**Finding the biaxial strain in the (0001) plane that gives MoTeSe (P6_3mc) the minimum direct gap we want**

We run GPAW with GLLB-SC on MoTeSe (P6_3mc) and change the biaxial strain in the (0001) plane until the minimum direct gap lands on 1.427 eV, within 0.008 eV. We take the crystal structures as relaxed beforehand with rev-vdW-DF2, and compute everything here on top of them. We can only run calculations at 0, +0.5, +1 and +1.5 %, so those are the settings we have to work with.

Our first try is at 0 %, and it comes out at 1.536 eV. Starting at an end of the range, we get a value that is too high. That leaves one direction to search in. +0.5 % comes next and gives 1.482 eV. A straight line through the last two runs hits the target at about +1.01 %. The nearest setting we can use is +1 %, and it gives 1.430 eV. This one lands close enough to 1.427 eV, inside the tolerance, and the search ends.